For Mg2Cd6Se5S3 (Cm), the biaxial strain in the (001) plane is sought that yields a mean nearest-neighbour distance of 2.5699 Å, with a tolerance of 0.0010 Å. Answers are obtained from PBE calculations carried out with VASP. The available runs are restricted to settings of -2, -1, 0, +1 and +2 %.

The search starts at +1 % and returns 2.5852 Å. The value obtained so far is too high. Since stretching a crystal usually moves its atoms apart, the next run used 0 %, which gave 2.5782 Å.

A straight line through the last two runs reaches the target at approximately -1.2 %. The nearest available setting, -1 %, gives 2.5704 Å. The value thus meets the target of 2.5699 Å within the stated tolerance, and the search ends here after three runs.

The following table summarises all runs in the order in which they were performed.

```
strain (%)  mean nearest-neighbour distance (Å)
1                                        2.5852
0                                        2.5782
-1                                       2.5704
```